Screening crystals that contain selenium for a given minimum direct gap

Among 14 crystals that contain selenium, one is sought whose minimum direct gap equals 0.440 eV to within 0.040 eV. Calculations with WC in FLEUR MaX-R8.1 are made for a single candidate at a time. The crystal structures were relaxed beforehand with PBE, a different method from the one used for the values here.

The table below lists the known mean atomic mass of each candidate.

| candidate | mean atomic mass (u) |
|---|---|
| Mg2Cd2TeSe3 (Cm) | 79.74 |
| Mg3Cd3Se5S (P3m1) | 69.76 |
| Cd3Sn3Se5S (P3m1) | 93.36 |
| MgZn2Se3 (P3m1) | 65.33 |
| Zn5Se3S2 (I-4m2) | 62.79 |
| ZnPbTeSe (R3m) | 119.79 |
| ZrHfSe4 (P-4m2) | 97.60 |
| MgCd3SeS3 (P3m1) | 67.09 |
| MgZn2SeS2 (P3m1) | 49.69 |
| Cd2SeS (P3m1) | 83.96 |
| GePb2SeS2 (P3m1) | 105.02 |
| Cd4Te3Se (P3m1) | 113.93 |
| Pb3TeSe2 (C2/c) | 151.19 |
| Pb5Te4Se (C2/m) | 162.54 |

For crystals that contain selenium, previous results indicate that the minimum direct gap is mostly smaller where the mean atomic mass is higher, and the search makes use of this.

Starting with ZnPbTeSe gives a minimum direct gap of 0.837 eV. Since the result is above the target, Pb3TeSe2 is chosen next for its higher mean atomic mass of 151.19 u. Its result is 0.467 eV. This meets the target of 0.440 eV to within tolerance, and the search among the crystals ends.